The aim of this part of the work was to locate the biaxial strain in the (10-10) plane for which the mean nearest-neighbour distance of CoPtO2 (R-3m) equals 1.9286 Å within a tolerance of 0.0020 Å. The calculations were carried out with HSE06 in the unnamed plane-wave code. Since runs are possible only at -1.5, 0, +1.5 and +3 %, the answer is restricted to these values.

Starting at 0 %, we obtain 1.9140 Å. It is known that stretching a crystal usually moves its atoms apart. As the current result was too low, this pointed to +1.5 % as the next setting, and the run there gave 1.9235 Å. A straight line through the last two results reaches the target at about +2.3 %. The nearest available setting is +3 %, which gives 1.9336 Å. The search closed without success. Of the two adjacent settings +1.5 % and +3 %, whose results enclose the target of 1.9286 Å, +3 % comes nearer with 1.9336 Å, but still lies outside the tolerance, as does the other. Interpolating linearly between them gives about +2.3 % for the target.